My aim was to find a crystal among 9 crystals that contain oxygen with a band gap of 6.43 eV, allowing a deviation of 0.10 eV. Each candidate was calculated separately with r2SCAN+D4 in VASP 6.6.1. All structures were taken from an earlier relaxation with LDA.

For every candidate the mean atomic mass was known beforehand, as shown in the table.

| candidate | structure | mean atomic mass (u) |
|---|---|---|
| AlGaO3 | C2/m | 29 |
| Ag2SiTeO6 | R3 | 47 |
| Cu3AgO2 | Cmce | 55 |
| MgZnO2 | Cm | 30 |
| Al2GaInO6 | Cm | 33 |
| K2SeO | P6_3mc | 43 |
| MgZnO2 | P3m1 | 30 |
| MgZnO2 | R-3m | 30 |
| SiO2 | P4_12_12 | 20 |

I chose the next candidate based on earlier results for crystals that contain oxygen, where a higher mean atomic mass usually comes with a smaller band gap.

1. The first candidate I calculated was MgZnO2 (R-3m), and its band gap came out as 3.64 eV.
2. Since the result was below the target, I moved to a lower mean atomic mass and tried SiO2 (20 u), which gave 6.38 eV.

This crystal matches the target of 6.43 eV within the tolerance, which ended my search.